# Which of the crystals that contain gallium has the wanted elastic constant C11

Which of 9 crystals that contain gallium has an elastic constant C11 of 272 GPa, within 10 GPa? The elastic constant C11 is calculated with SevenNet-l3i5 in SevenNet 0.13.0, one candidate at a time.

The following table shows the mean nearest-neighbour distance of each candidate. These values come from earlier calculations.

```
candidate    structure  mean nearest-neighbour distance (Å)
ScAlGaInSe6         R3                               2.6057
NbGaPb2O6       P4/mmm                               2.1433
Ga6InSb5P2         R3m                               2.5623
GaCu2IN2         I-4m2                               2.1821
GaFe2Ru        Heusler                               2.5725
YAl2GaO6            R3                               1.9421
GaPd5Pb            R3m                               2.6337
Sc3Al4GaO12         R3                               1.9234
TiAl2GaO6           R3                               1.9178
```

Earlier results for crystals that contain gallium show a pattern. Those with a larger mean nearest-neighbour distance mostly have a lower elastic constant C11. That helps steer the search.

We start with GaPd5Pb. The calculation gives 159 GPa. That is too low, so the next candidate should have a smaller mean nearest-neighbour distance. The choice is GaCu2IN2, whose mean nearest-neighbour distance is 2.1821 Å. It gives 158 GPa. Against expectation, the result for GaCu2IN2 drifts away from the target. So the mean nearest-neighbour distance is only part of the picture. The search carries on. Since the value is below the target, TiAl2GaO6 is chosen for its smaller mean nearest-neighbour distance of 1.9178 Å. Its result is 370 GPa. That is too high, so the next candidate should have a larger mean nearest-neighbour distance. The choice is NbGaPb2O6, whose mean nearest-neighbour distance is 2.1433 Å. It gives 277 GPa. This crystal matches 272 GPa closely enough. The search is over.